### Searching among crystals that contain indium for a prescribed Fermi velocity

There are 13 crystals that contain indium to choose from, and the aim is a Fermi velocity of 7.80 ×10⁵ m/s, within 0.30 ×10⁵ m/s. Each candidate's Fermi velocity is computed separately at the PBEsol level in Quantum ESPRESSO. The table below lists the mean nearest-neighbour distance of each candidate, taken from calculations carried out previously.

```
candidate	mean nearest-neighbour distance (Å)
InBAs2 (P3m1)	2.227
VInFe2 (Heusler)	2.546
In2AsN (R3m)	2.287
InAg (R-3m)	2.939
HfInAg2 (Heusler)	2.887
InNi2Sn (Heusler)	2.696
InCuPd2 (P3m1)	2.655
InCu (WC type)	2.717
InBP2 (R-3m)	2.364
MnInAgPd (F-43m)	2.768
InCuSO (R3m)	2.226
InCuPtPb (F-43m)	2.894
InBi (Pmmn)	3.111
```

Earlier results for crystals that contain indium show that those with a larger mean nearest-neighbour distance mostly have a higher Fermi velocity, and this guides the choice of candidate. We begin with InCuSO, which gives 3.54 ×10⁵ m/s. As the result falls short of the target, the next candidate should have a larger mean nearest-neighbour distance. InCuPd2, with 2.655 Å, yields 5.50 ×10⁵ m/s. To raise the result, a candidate with a larger mean nearest-neighbour distance is needed, and HfInAg2 (2.887 Å) is calculated next, giving 7.09 ×10⁵ m/s. A linear estimate places the target at a mean nearest-neighbour distance of about 2.991 Å, and the remaining candidate nearest to it is InAg, whose mean nearest-neighbour distance is 2.939 Å. Its result is 12.14 ×10⁵ m/s. This is too high, so a crystal with a smaller mean nearest-neighbour distance is taken next: InCuPtPb, whose mean nearest-neighbour distance is 2.894 Å. It gives 7.61 ×10⁵ m/s. This is the crystal that was sought, and the search ends after five runs.